Using PBE in VASP, I calculate the density of one candidate at a time until one of 14 crystals that contain zirconium reaches 2.86 g/cm³, within 0.20 g/cm³. The following list shows the mean atomic mass of all candidates, which is available before the search begins.

<table>
<tr><th>candidate</th><th>structure</th><th>mean atomic mass (u)</th></tr>
<tr><td>ZrIn2F6</td><td>P4/mmm</td><td>48.3</td></tr>
<tr><td>Zr3W3Pb</td><td>Pm-3m</td><td>147.5</td></tr>
<tr><td>Zr2NbN3</td><td>P-4m2</td><td>52.9</td></tr>
<tr><td>ZrAl3B3N</td><td>P4mm</td><td>27.3</td></tr>
<tr><td>Zr11Al6Si6</td><td>Amm2</td><td>58.0</td></tr>
<tr><td>ZrHf3S8</td><td>P1</td><td>73.6</td></tr>
<tr><td>Ca3Zr</td><td>P4/mmm</td><td>52.9</td></tr>
<tr><td>Zr2F3</td><td>R32</td><td>47.9</td></tr>
<tr><td>Li3ZrO</td><td>Cmmm</td><td>25.6</td></tr>
<tr><td>Zr3W</td><td>P6/mmm</td><td>114.4</td></tr>
<tr><td>Zr2O</td><td>cubic Laves</td><td>66.1</td></tr>
<tr><td>Zr2BeMo3</td><td>P-6m2</td><td>79.9</td></tr>
<tr><td>Zr3C2N</td><td>P6/mmm</td><td>52.0</td></tr>
<tr><td>ZrHfS3</td><td>R3m</td><td>73.2</td></tr>
</table>

Among crystals that contain zirconium, a higher mean atomic mass mostly goes with a higher density, as earlier results show. This tells me which candidate to try.

I begin the search with ZrAl3B3N and obtain a density of 3.79 g/cm³. That is too high, so I turn to a crystal with a lower mean atomic mass: Li3ZrO, whose mean atomic mass is 25.6 u. It gives 2.97 g/cm³. With this crystal I have found the one with 2.86 g/cm³, after two runs in all.